Tuning the volume per atom of Si2GeSnO8 (Pm) by biaxial strain in the (001) plane

At which biaxial strain in the (001) plane does the volume per atom of Si2GeSnO8 (Pm) reach 9.547 Å³, within 0.020 Å³? Calculations with rigid-ion Morse in LAMMPS answer this. The settings available for runs are -1.5, -0.75, 0, +0.75 and +1.5 %, and no others.

First run: at +1.5 %, the value is 9.616 Å³. So far the result is too high. Since stretching a crystal usually gives it more volume, the next run uses +0.75 %. The result is 9.537 Å³. The result lies within the tolerance. No further runs are needed.